One candidate at a time, PBE+D3(BJ) calculations in CP2K 2026.2 give the ionisation energy of 15 sheets that contain oxygen, until one reaches 4.0 eV within 0.2 eV.

Earlier calculations provide the band gap for the candidates as follows.

| candidate | form | band gap (eV) |
|---|---|---|
| Li2TeO3 | single layer | 3.91 |
| LuBiS2O | 2 layers | 0.56 |
| As2O3 | single layer | 3.86 |
| Tl2O | parallel, Tl over O | 0.88 |
| Bi2S2O | 2 layers | 0.68 |
| LiPH2O2 | single layer | 5.78 |
| NaBH4O4 | single layer | 5.14 |
| SnO2 | turned 180°, O over O | 1.92 |
| AlOF | 2 layers | 5.72 |
| IO3 | 2 layers | 1.58 |
| H3OF | 2 layers | 7.30 |
| Hg6Si2O7 | single layer | 2.03 |
| LaIO | single layer | 3.89 |
| LiIO4 | single layer | 2.03 |
| MgSn2O3 | 2 layers | 0.49 |

Among sheets that contain oxygen, a larger band gap mostly goes with a higher ionisation energy, according to earlier results. This guides the choice of candidates. The first run, for H3OF, yields an ionisation energy of 9.0 eV. With the value too high, LuBiS2O follows, with a smaller band gap of 0.56 eV. It yields 5.0 eV. Since the value is above the target, a crystal with a smaller band gap is chosen next. This is MgSn2O3, at 0.49 eV, and it gives 4.0 eV. The value meets the target 4.0 eV within the tolerance, so this crystal is the result of the search.